The aim is to find, among 11 films with (100) faces that contain arsenic, a crystal with an ionisation energy of 4.68 eV within 0.07 eV. Candidates are calculated one after another with r2SCAN in VASP 6.6.1. These calculations start from structures that had already been relaxed with PBEsol. Below, the band gap of each candidate is given as found in earlier calculations.

| candidate | crystal structure | film | band gap (eV) |
|---|---|---|---|
| ZnNiAs2Te2(100) | Pmn2_1 | 4.3 Å | 0.7 |
| Ga3In3SbAs5(100) | – | 12 Å, Sb at the surface | 1.3 |
| Al6SbAsP4(100) | – | 8 Å, Sb at the surface | 1.5 |
| Al5As4P(100) | I-4 | 17.8 Å | 0.5 |
| Sr2Zn2BiAsF2(100) | – | 8 Å, Bi at the surface | 0.3 |
| Al2GaAs3(100) | I-4m2 | 6.0 Å | 0.5 |
| BaCdAsF(100) | P4/nmm | 13.1 Å | 1.3 |
| AlGa4As5(100) | I-4 | 13.5 Å | 1.0 |
| Al4GaAs5(100) | I-4 | 9.0 Å | 0.7 |
| In2BAsP2(100) | I-4m2 | 3.8 Å | 0.5 |
| In5As2P3(100) | I-4m2 | 8.4 Å | 1.4 |

Earlier results for films with (100) faces that contain arsenic show that those with a larger band gap mostly have a higher ionisation energy. This guides the choice of candidates.

For Al6SbAsP4(100), the first candidate, the calculated ionisation energy is 5.77 eV.

To bring the value down, the search moves to a smaller band gap. With 1.0 eV, AlGa4As5(100) is chosen, and it gives 4.70 eV.

With this result, the search has found its crystal after two runs.